The change in volume per atom of cadmium-doped crystals and the search for a target value

The task is to find, among 10 cadmium-doped crystals, a crystal with a change in volume per atom of 4.7 % within 0.1 %. We calculate one candidate after another with r2SCAN, using the unnamed plane-wave code.

Each candidate's distance to the site's neighbours is known from earlier calculations. The values are as follows.

| candidate | crystal structure | defect | mean distance to neighbours (Å) |
|---|---|---|---|
| GaPt5P | P4/mmm | Cd-doped, cell of 28 atoms | 2.84 |
| Al3GaO6 | Cm | Cd-doped, cell of 40 atoms | 2.06 |
| ZnPb | CsCl type | Cd-doped, cell of 32 atoms | 3.24 |
| GaInCuAgSe4 | I-4 | Cd-doped, cell of 32 atoms | 2.65 |
| Mg2InAgTe4 | I-42m | Cd-doped, cell of 40 atoms | 2.83 |
| AlCu | C2/m | Cd-doped, cell of 30 atoms | 2.79 |
| SrAuSi3 | I4mm | Cd-doped, +0.75% biaxial strain in the (001) plane, cell of 45 atoms | 2.65 |
| BaAl2O4 | P6_322 | Cd-doped, cell of 42 atoms | 2.09 |
| YSc3Al2N6 | C2 | Cd-doped, cell of 36 atoms | 2.37 |
| GaBO3 | R-3c | Cd-doped, cell of 40 atoms | 2.02 |

Earlier results for cadmium-doped crystals show that those with a larger distance to the site's neighbours mostly have a smaller change in volume per atom. I use this to guide the choice.

We start with Cd-doped YSc3Al2N6, whose change in volume per atom comes out at 1.6 %.

Since the last value is too low, the next candidate is Cd-doped Al3GaO6, with a smaller distance to the site's neighbours of 2.06 Å. We obtain 2.9 %.

Because the result is too low, we move to a smaller distance to the site's neighbours and choose Cd-doped GaBO3 (2.02 Å). Its result is 4.7 %.

At 4.7 %, Cd-doped GaBO3 matches the target of 4.7 % within the tolerance. In all, we make three runs.